At which biaxial strain in the (0001) plane does the minimum optical phonon frequency of LiScS2 (R-3m) reach 203 cm⁻¹, within 1 cm⁻¹? Calculations with PBE+D3(BJ)-ATM in the unnamed code answer this. Only the settings -3, -2, -1 and 0 % are available for a run, and the search stays within them.

We start at 0 % and obtain 199 cm⁻¹.

The search starts at the end of the available range, but the value there is too low. As a result, every remaining candidate lies on one side, and -1 % comes next. It yields 203 cm⁻¹.

The run at -1 % gives 203 cm⁻¹, which meets the target of 203 cm⁻¹. The search takes two runs.